### Setting the volume per atom of AlBPN (P-6m2) by strain along [11-20] under uniaxial stress

For AlBPN (P-6m2), I searched for the strain along [11-20] under uniaxial stress that gives a volume per atom of 14.20 Å³, within 0.02 Å³. The runs used PBE+D3(BJ) in VASP 6.6.1. I can only run it at -2, -1, 0, +1 and +2 %.

I started at 0 %. That gives 14.03 Å³. The current value is too low. The relevant fact here is that stretching a crystal usually gives it more volume. Following it, the next setting is +1 %. That run gives 14.11 Å³.

The linear estimate from the last two runs is about +2.1 %. I used +2 %, the closest setting, and got 14.20 Å³. At +2 % I get 14.20 Å³, which is within tolerance. That ends the search after three runs.